## Searching crystals of space group Pm that contain nitrogen for a target maximum zone-centre phonon frequency without LO shift

We look for a maximum zone-centre phonon frequency without LO shift of 509.7 cm⁻¹, within 10.0 cm⁻¹, among 12 crystals of space group Pm that contain nitrogen. Each candidate is calculated in turn with PET-OMat-S in UPET. The table below collects the mean nearest-neighbour distance for every candidate, as found in earlier calculations.

| candidate | mean nearest-neighbour distance (Å) |
|---|---|
| AlIn2SbN2 | 2.17 |
| Ta2NbCN2 | 2.10 |
| GaSbAsN | 2.19 |
| Ta3Nb2VN6 | 2.18 |
| Y2GaBN4 | 1.82 |
| AlIn2AsN2 | 2.15 |
| In8As3N5 | 2.28 |
| AlGa5As5N | 2.31 |
| ZrHfN | 2.25 |
| GeSn2N4 | 1.96 |
| AlIn2PN2 | 2.13 |
| GeSn5N8 | 2.00 |

Among crystals of space group Pm that contain nitrogen, a larger mean nearest-neighbour distance has mostly gone with a lower maximum zone-centre phonon frequency without LO shift in earlier results. The search uses this to pick candidates.

The first candidate is AlIn2SbN2, with a maximum zone-centre phonon frequency without LO shift of 772.0 cm⁻¹. Since the value lies above the target, we take AlGa5As5N, whose mean nearest-neighbour distance is larger at 2.31 Å. Its result is 483.4 cm⁻¹. A straight line through the last two results puts the target at a mean nearest-neighbour distance of about 2.30 Å. Of the crystals left, In8As3N5 comes nearest, at 2.28 Å, and gives 488.5 cm⁻¹. The result is too low. We move to a crystal with a smaller mean nearest-neighbour distance, ZrHfN (2.25 Å), which gives 511.3 cm⁻¹. This crystal is the one that was looked for, so the search stops here.